Here is the question. Which of these 14 crystals that contain phosphorus has a volume per atom of 13.119 Å³, within 0.700 Å³? We calculate the volume per atom one candidate at a time, with PET-OMat-S in UPET 0.3.1. We do know the mean atomic mass of every candidate. The table lists it:

```
candidate,structure,mean atomic mass (u)
FePO4,Cmcm,25
AlPO4,P3_221,20
Ba2VPO6,P4/mmm,45
Al3AsPN,Imm2,33
SnP3,R-3m,53
B4As2PN,P-42m,30
In3As2P,Imm2,88
K3P,P6_3/mmc,37
Ga6P5N,P31m,49
Mg6SnP,Amm2,37
Ga3AsP2,Cm,58
AlSbAsP,Pmn2_1,64
Al2PN,P3m1,25
Al2InAsP2,I-4m2,51
```

Here is a rule of thumb for crystals that contain phosphorus. When the mean atomic mass is higher, the volume per atom is mostly larger, too. Earlier results support this, and we use it to choose.

We start with Ga3AsP2. The result is 21.795 Å³. Too high. We move to K3P, whose mean atomic mass is lower at 37 u. That gives 36.258 Å³. The result for K3P moved away from the target. That goes against the rule of thumb. So the mean atomic mass is not all that matters. Going to a lower mean atomic mass because the value is too high: AlPO4, mean atomic mass 20 u, result 13.699 Å³. This is close enough to 13.119 Å³. So this crystal is the one we wanted.